# Searching over pressure for a target volume per atom in InN (wurtzite)

Here we search for one setting. What pressure brings the volume per atom of InN (wurtzite) to 15.253 Å³? We accept any result within 0.020 Å³. The runs use GPAW 26.7.0 with PBEsol. The available settings are 0, 1.5, 3 and 4.5 GPa. No values in between can be computed here.

Run one, at 3 GPa, gives 15.094 Å³. We are too low at the moment. Recall that pressure lowers the volume per atom. This points us to 0 GPa, which gives 15.411 Å³. A linear estimate from the last two runs puts the target near 1.5 GPa. We take the closest setting we have, 1.5 GPa. The result is 15.248 Å³. That is within the tolerance, so the search ends.